There are 9 candidates, all crystals of space group Imm2. The goal is a band gap of 0.57 eV, with a tolerance of 0.06 eV. Calculations use RPBE in Quantum ESPRESSO, one crystal at a time. These calculations start from structures relaxed with PBEsol. The table below gives the known mean atomic mass of each candidate.

```
candidate  mean atomic mass (u)
Mg2Hg3S5                  81.07
TaNbN2                    75.47
BaSrBi                   144.64
Mg2Hg3O5                  73.04
Mg2Hg3Te5                128.84
FeCoPt                   103.29
BaSrTi2O6                 41.67
Mg2Hg3Se5                104.52
AlGa2AsP2                 50.55
```

For crystals of space group Imm2, mean atomic mass and band gap tend to move in opposite directions. Earlier results show a higher mean atomic mass mostly paired with a smaller band gap. This steers the choice.

The search starts with BaSrBi. The result is 0.00 eV. The result is too low. Next is Mg2Hg3Te5, with a lower mean atomic mass (128.84 u). It gives 0.52 eV. This crystal meets the target of 0.57 eV. The search stops.